The aim is a volume per atom of 11.622 Å³ for Zr4HfNbN6 (Cm), within 0.050 Å³, by changing the biaxial strain in the (001) plane. Each setting was calculated with PET-MAD-S 1.6, using UPET. One thing to be aware of is that the setting cannot be varied freely. Runs are possible at -3, -1.5, 0, +1.5 and +3 % and at no other values.

The first run, at 0 %, gives 11.864 Å³.
The current result is too high, and stretching a crystal usually gives it more volume. Putting those two together, the next setting to try was -1.5 %. It gave 11.608 Å³.
That is close enough to 11.622 Å³, so no further runs were needed.